Which of these 10 crystals of space group P-3m1 comes to a Young's modulus of 223 GPa within 7 GPa? Candidates are taken one at a time, with SevenNet-0 calculations in SevenNet 0.13.0. Earlier calculations give the following values of mean nearest-neighbour distance for the candidates.

| candidate | mean nearest-neighbour distance (Å) |
|---|---|
| CrWMo2N4 | 2.1449 |
| Zr2NbO6 | 2.1782 |
| Ca3SeO2 | 2.5639 |
| TaNb2C3 | 2.2361 |
| Ca2PbF6 | 2.3903 |
| CuAuSn2 | 2.7216 |
| Ti6AlSn | 2.8430 |
| Pb2SeS | 3.0496 |
| TaNb2P3 | 2.5313 |
| Ce2GdO3 | 2.4674 |

For crystals of space group P-3m1, earlier data show a lower Young's modulus mostly accompanying a larger mean nearest-neighbour distance. That trend informs which candidate comes next.

The calculation for CrWMo2N4, the first candidate, gives 231 GPa. Since that is too high, Zr2NbO6 is run next for its larger mean nearest-neighbour distance (2.1782 Å). It gives 223 GPa. That is the one. Two runs in all.